## Finding a match for a specified Young's modulus among crystals that contain lithium

We searched among 11 crystals that contain lithium for one with a Young's modulus of 39.2 GPa, within 3.0 GPa, calculating the Young's modulus with MACE-MPA-0+D3(BJ) in MACE 0.3.16 for one candidate at a time.

Earlier calculations provide the mean nearest-neighbour distance for each candidate, and these values are collected in the following table.

```
candidate           mean nearest-neighbour distance (Å)
Li7Ag2N3 (R-3m)                                  2.0306
Li6AsPO8 (Pm)                                    1.7535
NaLiTe (P4/nmm)                                  2.8655
KNaLi2Te2 (Pccm)                                 2.9335
NaLiCr2F8 (Immm)                                 1.9702
SrLi4N2 (I4_1/amd)                               2.0256
Li4Nb4SO7 (Cm)                                   2.1257
Li7Au2N3 (R-3m)                                  2.0187
NaLi2Sb (P6_3mc)                                 2.8061
Li2HgSiTe4 (I-42m)                               2.6033
LiCuAg6O4 (C2)                                   2.0581
```

Earlier results for crystals that contain lithium link a larger mean nearest-neighbour distance to a lower Young's modulus in most cases, and this tendency served as a guide in choosing among them.

The first candidate, SrLi4N2, gives a Young's modulus of 70.8 GPa.

As the value lies above the target, the search continued with Li4Nb4SO7, which has a larger mean nearest-neighbour distance of 2.1257 Å and gives 198.1 GPa.

The result for Li4Nb4SO7 did not follow the expected trend and moved away from the target, a reminder that the mean nearest-neighbour distance is not all that matters. The search went on from there. As the value lies above the target, the search continued with KNaLi2Te2, which has a larger mean nearest-neighbour distance of 2.9335 Å and gives 33.2 GPa.

A straight line through the last two results puts the target at a mean nearest-neighbour distance of about 2.9041 Å. Of those left, NaLiTe comes nearest (2.8655 Å), and it gives 37.7 GPa.

This crystal is therefore the one sought, and the search ended after four runs.